Reaching a wanted mean nearest-neighbour distance in ZrO2 (I4_1/amd): a scan of the strain along [001] under uniaxial stress

The aim is to find the strain along [001] under uniaxial stress at which the mean nearest-neighbour distance of ZrO2 (I4_1/amd) reaches 2.0640 Å, within 0.0004 Å. Calculations with PBEsol in VASP are used to answer this. The choice is limited to -1.5, 0, +1.5 and +3 %, because runs were possible only at these settings.

At -1.5 %, the first calculation gives 2.0696 Å. With the first run at the limit of the range and its value too high, only the settings on the far side were left to try. 0 % came next and gave 2.0667 Å.

A straight line through the last two runs reaches the target at about +1.4 %. The nearest available setting is +1.5 %, which gives 2.0639 Å. The result lies close enough to 2.0640 Å to count as a match, and the search stopped here.